**Steering Al2InN3 (P-3m1) towards a target band gap through the biaxial strain in the (0001) plane**

Our target is a band gap of 2.276 eV for Al2InN3 (P-3m1), within 0.010 eV, and the setting to vary is the biaxial strain in the (0001) plane. Each run is a PBEsol+D3 calculation in GPAW 26.7.0. Before any of these values were calculated, the structures were relaxed using PBE. Any answer has to come from a short list, since runs are available at -2, -1, 0, +1 and +2 % and nowhere in between.

At -1 %, the starting point, the result is 2.311 eV.

The result lies above the target. To learn which way to move, we need a second point, so the next run is at 0 %. It comes out at 2.283 eV. That is within the tolerance, so the search stops here.